# Pressure and the density of ZrSiO4 (Cmmm): locating a target value

Find the pressure for which the density of ZrSiO4 (Cmmm) equals 5.15 g/cm³, within 0.01 g/cm³. The calculations use PBEsol and run in GPAW. Only the following settings can be computed: 0, 3, 6 and 12 GPa.

The first run is at 3 GPa. It gives 4.99 g/cm³. The value so far is too low. We know that pressure raises the density. So the next setting is 6 GPa, on the side this points to. It gives 5.04 g/cm³. Fit a straight line to the last two points. The target falls at about 12.6 GPa. So the next run is at 12 GPa. It gives 5.15 g/cm³. The target of 5.15 g/cm³ is reached within the tolerance. The search ends after three runs.